Question: at which biaxial strain in the (0001) plane does the volume per atom of WMo3SeS7 (P3m1) reach 17.773 Å³, within 0.060 Å³? Answered with PBE+D3(BJ) calculations in VASP. Runs are limited to -1, 0, +1 and +2 %.

Initial setting 0 % gives 17.589 Å³.
Current value: too low. It is known that stretching a crystal usually gives it more volume. This points to +2 % as the next setting, and it gives 18.172 Å³.
From a linear estimate, the target lies at about +0.6 %. Running the nearest setting, +1 %: 17.876 Å³.
The search ends without a match. 0 % and +1 % are neighbours among the available settings, and their results bracket 17.773 Å³ without either falling within the tolerance. Closest is +1 %, with 17.876 Å³. Linear interpolation puts the target at about +0.6 %.